### Screening crystals with the rock-salt structure that contain oxygen for a given mean nearest-neighbour distance

A mean nearest-neighbour distance of 2.39 Å, within 0.02 Å, is sought among 13 crystals with the rock-salt structure that contain oxygen. Candidates are calculated one after another with SevenNet-0 in SevenNet.

The table below gives the known mean atomic mass of every candidate.

```
candidate  mean atomic mass (u)
MgO                        20.2
LaO                        77.5
YbO                        94.5
CdO                        64.2
CoO                        37.5
NiO                        37.3
CeO                        78.1
NdO                        80.1
MnO                        35.5
CuO                        39.8
SnO                        67.4
CaO                        28.0
PbO                       111.6
```

In crystals with the rock-salt structure that contain oxygen, the mean atomic mass and the mean nearest-neighbour distance mostly rise together, as earlier results show. Those with a higher mean atomic mass thus tend to have a larger mean nearest-neighbour distance. This guided the search.

The first calculation, for MnO, gives 2.25 Å.

The value is too low. The search moves to a higher mean atomic mass. CdO, with 64.2 u, gives 2.39 Å.

The crystal meets the condition. The search took two runs.